The aim here is to find which of 12 crystals of space group P4/mmm has a density of 1.24 g/cm³ within 0.20 g/cm³, calculating the density with PBE in the unnamed plane-wave code for one candidate at a time.

Known values of the mean atomic mass for all candidates are collected in the following table.

```
candidate  mean atomic mass (u)
CoPdGe3                    76.6
AlH4                        6.2
BaCaBr4                    82.8
VSi                        39.5
GeSb3O2                    78.3
Rb3N2                      56.9
In5Sb                     116.0
Ta3Ag                     162.7
Zr5TiC6                    48.0
LaH                        70.0
Zr2SF                      58.4
Na2Nb2O                    49.6
```

Earlier results for crystals of space group P4/mmm show that those with a higher mean atomic mass mostly have a higher density, and this guided the choice of candidates.

The first candidate is BaCaBr4, whose density comes out as 2.56 g/cm³. Since the result lies above the target, the next candidate has a lower mean atomic mass. It is LaH, at 70.0 u, and it gives 5.41 g/cm³. The result for LaH moved away from the target, against the rule of thumb, so the mean atomic mass is evidently not all that counts. The search goes on. Being too high, the result leads to AlH4, a candidate with a lower mean atomic mass of 6.2 u. Its calculation gives 1.36 g/cm³. That matches 1.24 g/cm³ within the tolerance, so this crystal is the one being looked for.